Which of 12 crystals of space group P1 has a transverse speed of sound of 2.3 km/s, within 0.1 km/s? Each candidate is calculated in turn. The calculations use MACE-MPA-0 in MACE. Earlier calculations supply the mean nearest-neighbour distance. The table gives it for every candidate.

| candidate | mean nearest-neighbour distance (Å) |
|---|---|
| Al5Ga3C2O8 | 1.83 |
| Si3GeN4O2 | 1.69 |
| In6Sb2As2PN | 2.48 |
| Co3Cu2Ag2Rh | 2.52 |
| AlGa7C2O8 | 1.88 |
| Li2Sc2SiGe3O12 | 1.78 |
| SiGe3Sn4N8 | 1.90 |
| TiGe3N4O2 | 1.81 |
| Sc3AlGa4O12 | 1.89 |
| Cs4Na3LiSi2O8 | 2.08 |
| MgZnCd2Te2Se2 | 2.62 |
| Ta4Nb2CN2 | 2.17 |

Among crystals of space group P1, a larger mean nearest-neighbour distance mostly goes with a lower transverse speed of sound. Earlier results show this. The choice of candidate follows from it.

First candidate: Li2Sc2SiGe3O12. The calculation gives 3.4 km/s. The result is too high. Next comes Ta4Nb2CN2, with a larger mean nearest-neighbour distance of 2.17 Å. Its value is 2.9 km/s. Too high. The next pick is Co3Cu2Ag2Rh, whose mean nearest-neighbour distance is larger, at 2.52 Å. The result is 2.2 km/s. The match is found. The search ends here, after three runs.